# A search among crystals that contain aluminium for a given effective hole mass

We searched among 9 crystals that contain aluminium for one with an effective hole mass of 1.855 mₑ, within 0.050 mₑ, calculating the effective hole mass with RPBE in SIESTA 5.4.2 for one candidate at a time. The geometries underlying these results were relaxed with PBE in a preceding step. For each candidate, the minimum direct gap obtained in earlier calculations is given in the table below.

| candidate | minimum direct gap (eV) |
|---|---|
| LuYAl2O6 (P-3m1) | 3.9 |
| Sc2Al3BN6 (P3m1) | 2.3 |
| Al2GaIn3N6 (P3m1) | 0.5 |
| Y2Al3BN6 (P3m1) | 1.8 |
| Al2In2AsP3 (R3m) | 1.5 |
| Al2GaInO6 (R3) | 3.2 |
| Al2AsP (Pm) | 1.5 |
| AlGa4P5 (I-4m2) | 1.7 |
| HfAl2PbO6 (Imm2) | 3.4 |

Earlier results for crystals that contain aluminium show that those with a larger minimum direct gap mostly also have a larger effective hole mass, and this trend guided the choice among the candidates.

1. The search started with Al2GaIn3N6, whose effective hole mass comes out as 0.410 mₑ.
2. The value falls short of the target, and we therefore selected Al2GaInO6, whose minimum direct gap of 3.2 eV is larger. Its calculation gives 1.838 mₑ.

This candidate is accordingly the crystal in question, which brought the search to an end.